### Selecting among crystals that contain zirconium by density of states near the Fermi level

The task is to find, among 13 crystals that contain zirconium, a crystal with a density of states near the Fermi level of 1.40 states/eV per atom. The tolerance is 0.03 states/eV per atom. The calculations use PBEsol in Quantum ESPRESSO, one candidate at a time.

The table below gives the mean nearest-neighbour distance for each candidate. These values come from earlier calculations.

```
candidate           mean nearest-neighbour distance (Å)
ZrHf3N4 (R-3m)                                    2.244
ZrMoSiGe (P4/mmm)                                 2.669
ZrAlTlAs2 (P-4m2)                                 2.735
ZrHf2MoN4 (P3m1)                                  2.236
Zr2SeC (R-3m)                                     2.434
Zr3Hf (Cu3Au type)                                3.148
ZrHf3N4 (P4/mmm)                                  2.242
Zr2TiIn (P4/mmm)                                  3.006
ZrHfMoN3 (Imm2)                                   2.031
ZrWMo (Imma)                                      2.817
ZrWMo2N4 (P-3m1)                                  2.168
Zr2HfNb2N5 (Cm)                                   2.191
ZrHf2C2N (I4mm)                                   2.276
```

We use a rule from earlier results for crystals that contain zirconium. In these crystals, the density of states near the Fermi level mostly rises with the mean nearest-neighbour distance. So a larger mean nearest-neighbour distance points to a higher density of states near the Fermi level. We start with ZrHfMoN3. The calculation gives 0.39 states/eV per atom. The value lies below the target. So the next candidate should have a larger mean nearest-neighbour distance. We take Zr3Hf, whose mean nearest-neighbour distance is 3.148 Å. The result is 1.40 states/eV per atom. This is within the tolerance of the target. This crystal is the one we were looking for.